## Dependence of the minimum direct gap of GeSe (single layer) on biaxial strain in its plane

This section determines the biaxial strain in its plane required for GeSe (single layer) to reach a minimum direct gap of 0.92 eV within 0.01 eV. All runs were performed in GPAW 26.7.0 at the PBEsol level. Only the settings -0.8, 0, +0.8 and +1.6 % can be used for the runs.

The first run, at +1.6 %, gave 1.00 eV. The first run was made at the extreme end of the available settings, and its result was too high. Only settings on one side therefore remain, and +0.8 % was taken next. It gave 0.93 eV. This lies within the tolerance, and the search was completed.